Objective: the biaxial strain in the (001) plane at which GaCuSe2 (I-42d) has a mean nearest-neighbour distance of 2.4078 Å, to within 0.0004 Å. Method: MACE-MPA-0+D3(BJ) as implemented in MACE 0.3.16. Calculations are available only at the following settings: 0, +0.5, +1 and +1.5 %.

The first run, at +1 %, gives 2.4134 Å.

It is known that stretching a crystal usually moves its atoms apart. As the value so far is too high, the search moves to 0 %, which gives 2.4076 Å.

The target of 2.4078 Å is thus reached within tolerance after two runs.